### Choosing the strain along [001] under uniaxial stress that gives FeSe2 (Pnnm) a wanted volume per atom

The task is to find the strain along [001] under uniaxial stress that gives FeSe2 (Pnnm) a volume per atom of 15.97 Å³. The result may differ from the target by 0.02 Å³. Each run uses LDA in SIESTA 5.4.2. Calculations are available only at -2, -1, 0, +1 and +2 %.

The search starts at -1 %. The result is 16.05 Å³.

The last value was too high. It is known that stretching a crystal usually gives it more volume. We therefore try -2 %. With this setting the result is 15.97 Å³. That meets the target of 15.97 Å³. No further runs are needed.